The question here is at which pressure the lattice parameter a of Mo5SiB2 (I4/mcm) reaches 5.934 Å, within 0.006 Å. Calculations with PBEsol in GPAW 26.7.0 are used to answer it. Calculations are available only at the following settings: 0, 5, 10, 15 and 20 GPa.

Starting at 0 GPa, the result is 5.998 Å.
The value so far is too high. Since pressure usually shortens the lattice parameters, the next setting to try is 10 GPa, which gives 5.937 Å.
This is close enough to 5.934 Å to end the search, which took two runs in total.